### Locating the pressure at which In3Pd3Sn2 (R3m) reached the desired lattice parameter a

The question was at which pressure the lattice parameter a of In3Pd3Sn2 (R3m) would reach 4.409 Å, within 0.004 Å. Calculations with PET-MAD-S 1.6 in UPET were used to answer it. Only the settings 0, 2, 4 and 6 GPa were open to calculation.

The search began at 0 GPa, where the value came out at 4.484 Å. The current result was too high. As pressure usually shortens the lattice parameters, the setting was moved to 4 GPa, where the value came out at 4.432 Å. A straight line through the two most recent runs met the target at roughly 5.8 GPa. Since 6 GPa was the nearest available setting, it was taken next. It gave 4.408 Å. This result met the target of 4.409 Å within the tolerance, which ended the search after three runs.